Adjustment of share of Se replaced by Te to reach a set Poisson's ratio for CaSe (rock salt)

The question was at which share of Se replaced by Te the Poisson's ratio of CaSe (rock salt) would be 0.2268, with a tolerance of 0.0006. It was answered by runs with PBEsol in Quantum ESPRESSO 7.5. At no setting other than 0, 25, 50, 75 and 100 % was a run possible.

Starting at 50 %, the calculation returned 0.2345. The value lay above the target. Since a single run gave no direction, a second was made at 75 %, giving 0.2373. The result had moved away from the target. A run on the opposite side, at 25 %, gave 0.2310. The result had moved toward the target without reaching it, so 0 %, further in the same direction, was tried next and gave 0.2271. The result lay within the tolerance around the target of 0.2268, so no further run was made.

The table below gives every run described above, in the order of execution.

```
share replaced (%)  Poisson's ratio
50                           0.2345
75                           0.2373
25                           0.2310
0                            0.2271
```